### Searching single layers for a target electron affinity

Out of 16 single layers, we look for one with an electron affinity of 5.13 eV, within 0.10 eV, and compute the electron affinity one candidate at a time with PBE in GPAW. We know the band gap of every candidate from earlier calculations. The table shows them.

```
candidate     band gap (eV)
SnTe                    0.7
InCl                    2.8
In2ICl                  2.0
Al2Ge2S5                0.1
Hg2Br3Cl                2.9
SiSe2                   0.5
Zr2TiSe3S3              0.4
LiCuBr2                 2.3
Ga2In2TeS3              1.1
Bi2As4Te3Se6            0.7
Mo3Te2Se4               1.3
NbIrS4                  0.1
CaZnCl4                 4.1
SiAs                    1.7
SrCdBr4                 3.2
InCl3                   3.8
```

If we look at earlier results for single layers, a larger band gap mostly comes with a smaller electron affinity. We choose the next candidate with that in mind. We start with In2ICl, and its electron affinity comes out at 2.82 eV. That lands too low. We choose Al2Ge2S5, which has a smaller band gap of 0.1 eV, and get 5.29 eV. Too high. We move to a larger band gap and take Zr2TiSe3S3, whose band gap is 0.4 eV. It gives 5.31 eV. The rule of thumb fails for Zr2TiSe3S3, whose result moves away from the target. We note that band gap isn't all that counts and keep going. Since we're above the target, we try SnTe, with its larger band gap of 0.7 eV. It gives 3.40 eV. A straight line through the last two results puts the target at a band gap of about 0.4 eV. Of the crystals left, SiSe2 comes nearest, at 0.5 eV, and gives 5.19 eV. So this is the crystal we are looking for, and we stop after five runs.